Here the goal is an ionisation energy of 4.16 eV, to within 0.03 eV, among 11 films that contain indium. I did the calculations one by one with AM05 in Quantum ESPRESSO 7.5. All geometries had been relaxed with PBEsol before I ran these calculations. The table below lists the band gap of every candidate, as known from earlier calculations.

```
candidate       crystal structure                     film  band gap (eV)
AlInP2(11-20)                 R3m                    8.0 Å            1.4
GaInP2(11-20)                 R3m                    8.0 Å            1.3
In5As2P3(110)                   –  10 Å, As at the surface            0.9
InAs(110)             zinc blende                   17.2 Å            0.4
InP(110)                        –   10 Å, P at the surface            1.0
In5Sb2P3(110)                   –  10 Å, Sb at the surface            0.3
In3As2P(100)                 Imm2                    8.5 Å            1.0
In2SeS(100)                Pmn2_1                    8.1 Å            1.0
ScInO3(100)                  C2/m                   11.5 Å            2.1
In2SbAs(11-20)               P3m1                    8.9 Å            1.0
GaInN2(11-20)                P3m1                   10.1 Å            0.8
```

Earlier results for films that contain indium suggest that the ionisation energy is mostly higher when the band gap is larger. That guided my choice. First I calculated In5As2P3(110) and got 4.83 eV. Since the value is too high, the next choice is In5Sb2P3(110), whose band gap is smaller at 0.3 eV. The result is 4.17 eV. So this crystal is the answer, after two runs.